To find the pressure at which the mean nearest-neighbour distance of CoPd3Si2Ge2 (Pm) comes to 2.4201 Å within 0.0020 Å, we ran PET-OMat-S calculations in UPET. Only the settings 0, 3, 6 and 9 GPa were available for the runs.

Starting at 6 GPa, we obtained 2.3948 Å.
Because pressure usually brings the atoms closer together and the last result was too low, the next setting followed directly: 0 GPa. Its run gave 2.4188 Å.
That result met the target of 2.4201 Å, and no further runs were made.